# Finding the strain along [111] under uniaxial stress that gives Li3Sb (Fm-3m) the wanted volume per atom

Task: find the strain along [111] under uniaxial stress at which the volume per atom of Li3Sb (Fm-3m) reaches 17.44 Å³, within 0.02 Å³. Each trial is a PET-MAD-S 1.6 calculation in UPET. You may choose from -1, -0.5, 0, +0.5 and +1 %, and no other settings are possible.

Starting at -0.5 %, the result is 17.37 Å³. So far the result is too low, and it is known that stretching a crystal usually gives it more volume. The search therefore continues with 0 % and obtains 17.45 Å³. With this, the result is within the tolerance and we stop after two runs.